We look for the thickness of a film with (10-10) faces that brings the mean nearest-neighbour distance of CuSn (NiAs type) to 2.5314 Å, within 0.0020 Å, calculating each setting with PBEsol in GPAW 26.7.0. We can only run the calculations at 3.6, 7.1, 10.7 and 14.2 Å.

At 14.2 Å, the first result is 2.5644 Å.

The value from the first run, made at the extreme setting, is too high. With only one direction left, we take 7.1 Å next. The result is 2.5396 Å.

The value moved toward the target without reaching it, so we continue to 3.6 Å and get 2.5308 Å.

That result is close enough to the target of 2.5314 Å, and we stop after three runs.